We set out to find which strain along [110] under uniaxial stress gives GaAs (zinc blende) a volume per atom of 22.69 Å³, within 0.03 Å³, by calculating with LDA in SIESTA. The calculations can only be run at a fixed set of settings, however: 0, +1.5, +3 and +4.5 %.

A first calculation at +4.5 % comes out at 23.04 Å³. At this point the value is too high. It is well established that stretching a crystal usually gives it more volume, so +1.5 % is the sensible next step. It gives 22.70 Å³. That is within the tolerance, so the search stops here.